This entry searches for the biaxial strain in the (001) plane at which Ti3NbSi4 (Pmmm) has a volume per atom of 14.88 Å³, within 0.04 Å³. All runs use PET-OMat-S in UPET. Runs are available only at -2.4, -1.2, 0, +1.2 and +2.4 %.

At −2.4 %, the first run gives 14.65 Å³. So far the value is too low. The search moves to −1.2 % because stretching a crystal usually gives it more volume. Result: 14.85 Å³. This meets the target of 14.88 Å³. No further runs.